**Screening films with (0001) faces for a chosen value of electron affinity**

I want to find which of 9 films with (0001) faces has an electron affinity of 2.147 eV, within 0.100 eV. I calculate the electron affinity one candidate at a time with PBE in the unnamed code. I list the band gap of each candidate here, as known from earlier calculations.

```json
[
  {"candidate": "InMo3Te3(0001)", "crystal structure": "P6_3/m", "film": "9.2 Å", "band gap (eV)": 0.2},
  {"candidate": "Sn3N4(0001)", "crystal structure": "P6_3/m", "film": "3.5 Å", "band gap (eV)": 1.1},
  {"candidate": "In2O3(0001)", "crystal structure": "R-3c", "film": "12.3 Å", "band gap (eV)": 1.2},
  {"candidate": "Ni2O3(0001)", "crystal structure": "R-3c", "film": "4.4 Å", "band gap (eV)": 0.4},
  {"candidate": "Y2O3(0001)", "crystal structure": "R-3c", "film": "7.6 Å", "band gap (eV)": 2.6},
  {"candidate": "Mg2TiGeO6(0001)", "crystal structure": "–", "film": "9 Å, Ge at the surface", "band gap (eV)": 3.5},
  {"candidate": "Sc2O3(0001)", "crystal structure": "R-3c", "film": "4.8 Å", "band gap (eV)": 2.4},
  {"candidate": "MgTiO3(0001)", "crystal structure": "R-3", "film": "4.7 Å", "band gap (eV)": 2.0},
  {"candidate": "Rh2O3(0001)", "crystal structure": "R-3c", "film": "18.7 Å", "band gap (eV)": 0.5}
]
```

Among films with (0001) faces, a larger band gap has mostly gone with a smaller electron affinity in earlier results, so I let that guide which candidate to try. Starting with Y2O3(0001), I obtain an electron affinity of 1.375 eV. That is too low, so I take a crystal with a smaller band gap: MgTiO3(0001), with 2.0 eV. It gives 2.097 eV. The result is close enough to 2.147 eV, which makes this the crystal I was after.